Here the width of the top valence band of CdIn2Te4 (I-4) should come out at 1.07 eV, within 0.01 eV. The unknown is the isotropic strain. We search for it with PBEsol runs in the unnamed plane-wave code. Runs are only possible at -3, -2.25, -1.5, -0.75 and 0 %.

We start at -1.5 %. The result is 1.17 eV. That is too high. A second point is needed to see the trend. At -2.25 % the value is 1.23 eV. On a straight line through the last two results, the target lies at about -0.25 %. At 0 %, the nearest available setting, we get 1.03 eV. A linear estimate from the last two points puts the target near -0.45 %. We run at -0.75 %, the closest setting on offer, and get 1.10 eV. Settings -0.75 % and 0 % sit next to each other. Their results lie either side of 1.07 eV. Neither falls within the tolerance. The best available is -0.75 %, at 1.10 eV. Drawing a line between the two results gives about -0.43 %.